## SiC (zinc blende): matching a target minimum direct gap through the thickness of a hydrogen-capped film with (110) faces

Our goal was a minimum direct gap of 1.928 eV, within 0.040 eV, for SiC (zinc blende). The question was which thickness of a hydrogen-capped film with (110) faces gave this, and we found out by calculation with PBEsol+D3 in SIESTA. The structures used here came from an earlier relaxation with PBE. We restricted ourselves to 6.2, 9.3, 12.4 and 15.5 Å, because no calculations could be carried out at any other setting.

At 15.5 Å, the first calculation gave 1.583 eV. We had started at one end of the range, and the result there was already too low. Because no setting lay further out on that side, the search could only continue in the other direction. The next run used 9.3 Å and returned 1.924 eV. The value lay within the tolerance, and the search was complete after two runs.